This entry follows a search among 14 crystals of space group Pmm2 for a mean nearest-neighbour distance of 2.45 Å, to within 0.02 Å. Each candidate was calculated in turn with PBE in VASP 6.6.1. We already know the mean atomic mass for all candidates, as shown below.

```json
[
  {"candidate": "HfTi3O8", "mean atomic mass (u)": 38},
  {"candidate": "AgPt2IrMo4", "mean atomic mass (u)": 134},
  {"candidate": "HfTiSiGe", "mean atomic mass (u)": 82},
  {"candidate": "LuTiNbAl", "mean atomic mass (u)": 86},
  {"candidate": "Si7Sn", "mean atomic mass (u)": 39},
  {"candidate": "MgZn3Te4", "mean atomic mass (u)": 91},
  {"candidate": "Ni5PdSn2", "mean atomic mass (u)": 80},
  {"candidate": "Al4CoCu2Pt", "mean atomic mass (u)": 61},
  {"candidate": "SiGe7", "mean atomic mass (u)": 67},
  {"candidate": "Al3AsP2", "mean atomic mass (u)": 36},
  {"candidate": "Al3InSb2P2", "mean atomic mass (u)": 63},
  {"candidate": "CuPdSnBi", "mean atomic mass (u)": 124},
  {"candidate": "Si5Sn3", "mean atomic mass (u)": 62},
  {"candidate": "YHfNbAl", "mean atomic mass (u)": 97}
]
```

Earlier data on crystals of space group Pmm2 point the way here. Those with a higher mean atomic mass mostly show a larger mean nearest-neighbour distance. The search begins with HfTi3O8, which gives 1.90 Å. The result lies below the target. We therefore moved to a higher mean atomic mass and tried YHfNbAl (97 u), which gives 3.00 Å. A straight line through the last two results puts the target at a mean atomic mass of about 68 u. Of the crystals left, SiGe7 comes nearest (67 u), and it gives 2.46 Å. At 2.46 Å, the SiGe7 result meets the target, and three runs were needed in all.